Here we search for the strain along [11-20] under uniaxial stress that gives PdTe2 (CdI2 type) a mean nearest-neighbour distance of 2.706 Å, to within 0.001 Å. The calculations are done with PBEsol, using Quantum ESPRESSO 7.5. Only the following settings are open to us for calculations: -4.5, -3, -1.5 and 0 %. Any answer must come from one of these.

We begin at 0 %. This first run gives 2.710 Å.

The value so far is too high. We know that stretching a crystal usually moves its atoms apart, so the next setting should lie on the side this points to. We try −1.5 %, which gives 2.706 Å. The result at −1.5 % is 2.706 Å, and this is close enough to 2.706 Å. In total we needed two runs.